To identify which of 13 crystals with the rutile structure has a lattice parameter a of 4.81 Å, within 0.08 Å, candidates are calculated singly with LDA in SIESTA.

For every candidate, the mean atomic mass is known in advance, as listed here.

| candidate | mean atomic mass (u) |
|---|---|
| PbO2 | 79.73 |
| MgC2 | 16.11 |
| Na2O | 20.66 |
| CuO2 | 31.85 |
| NbS2 | 52.34 |
| SnO2 | 50.24 |
| VSe2 | 69.63 |
| HfO2 | 70.16 |
| NiO2 | 30.23 |
| TiO2 | 26.62 |
| RhO2 | 44.97 |
| PbS2 | 90.44 |
| PbSe2 | 121.71 |

In earlier results for crystals with the rutile structure, the lattice parameter a is mostly larger when the mean atomic mass is higher. This relation is used to select the next candidate. Candidate 1 is RhO2, and the result is 4.43 Å. Too low. Moving to a higher mean atomic mass, the next candidate is NbS2 (52.34 u), with a result of 5.97 Å. The linear estimate from the last two results is a mean atomic mass of about 46.79 u. SnO2, with 50.24 u, is the nearest remaining candidate. Its result is 4.75 Å. This matches the target within the tolerance, so this crystal is the one sought.